**Finding a crystal with a given bulk modulus among crystals that contain copper**

We want to find, among 9 crystals that contain copper, one with a bulk modulus of 118.51 GPa, give or take 2.00 GPa. Candidates are calculated one after another with PBE in VASP 6.6.1.

Earlier calculations give the following volumes per atom for the candidates.

\begin{tabular}{lr}
\hline
candidate & volume per atom (Å³) \\
\hline
Al2CuAg (P2/m) & 15.40 \\
MnAlCoCu (P4mm) & 12.57 \\
CdCu (CsCl type) & 16.47 \\
BaCu2Se2 (I4/mmm) & 21.88 \\
Cu3Ge (Cu3Au type) & 12.94 \\
CuAg2Sn (Pmmn) & 17.90 \\
ScInCu2O4 (P2/m) & 13.73 \\
Ni2CuIr (Pmmm) & 12.17 \\
Al3NiCu (P3m1) & 14.39 \\
\hline
\end{tabular}

The choice is guided by earlier results for crystals that contain copper, in which candidates with a larger volume per atom mostly have a lower bulk modulus.

The search begins with ScInCu2O4, giving 126.16 GPa. The result is too high. Choosing a larger volume per atom, we take Al2CuAg, whose volume per atom is 15.40 Å³, and get 97.68 GPa. The last two results, taken on a straight line, reach the target at a volume per atom of approximately 14.18 Å³. The candidate closest to this value is Al3NiCu (14.39 Å³), for which the result is 118.96 GPa. That makes this the crystal we were after, and the search is complete.